**Finding the pressure that gives NiCu (R-3m) the wanted lattice parameter a**

The task is to find the pressure that brings the lattice parameter a of NiCu (R-3m) to 2.4598 Å, within 0.0009 Å, using PBEsol in the unnamed plane-wave code. Our options for the calculation are 0, 1.5, 3 and 4.5 GPa. Any answer has to be one of these.

We start at 0 GPa and get 2.4720 Å. With the value too high, and given that pressure usually shortens the lattice parameters, the next setting to try is 1.5 GPa. It gives 2.4661 Å. A linear estimate from the last two runs points to about 3.1 GPa. Taking the nearest available setting, 3 GPa, we get 2.4603 Å. Here the result is inside the tolerance, and the search is done after three runs.